# Finding the pressure at which CdCu2SiTe4 (I-42m) has the band gap we want

The goal is a band gap of 0.39 eV for CdCu2SiTe4 (I-42m), within 0.01 eV. We look for the pressure that gives it. The runs use PBEsol in VASP. Nothing between the listed points is computed. The available settings are 0, 2, 4 and 8 GPa.

Start with 2 GPa. The value comes out at 0.47 eV. That is too high. One run does not tell us which way to go, so we try 8 GPa. It gives 0.57 eV.

The value moved away from the target. We switch direction and run at 0 GPa. That gives 0.39 eV. That result falls inside the tolerance. The search ends here, with three runs in total.